The study searches 12 crystals of space group Pmm2 for one with a minimum direct gap of 2.463 eV, within 0.090 eV. We compute the minimum direct gap for one candidate after another, using HSE06@PBE in GPAW 26.7.0. Before these calculations, we relax the crystal structures with PBE. The following table lists the mean atomic mass, known beforehand for every candidate.

```
candidate    mean atomic mass (u)
Zr2TeO3                        60
Ge8Te3Se3S2                    79
Zr2SeO3                        52
MgCd2SnO4                      54
Ta2O5                          63
Ta3SbO10                       59
Zr3HfSe8                       90
Zr2SO3                         44
CdPbTeSe                      132
Cd8Te6SeS                     111
MgZn2Te3                       90
Sr2HfPbO6                      66
```

Earlier work on crystals of space group Pmm2 shows the minimum direct gap mostly falling as the mean atomic mass rises, so candidates with a higher mean atomic mass are expected to have a smaller minimum direct gap.

The search starts with Cd8Te6SeS and yields 1.143 eV.

The result falls short of the target. We therefore pick Ge8Te3Se3S2, whose mean atomic mass is lower at 79 u, and obtain 0.705 eV.

The result for Ge8Te3Se3S2 moves away from the target, against the rule of thumb, so the mean atomic mass is not all that counts. The search goes on. Since the value lies below the target, we choose a lower mean atomic mass and calculate Zr2SO3 (44 u), which gives 3.394 eV.

From a linear estimate, the target lies at a mean atomic mass of about 56 u. Among the candidates left, MgCd2SnO4 is closest with 54 u, giving 2.486 eV.

It is the crystal the search is after, so no further candidate is checked.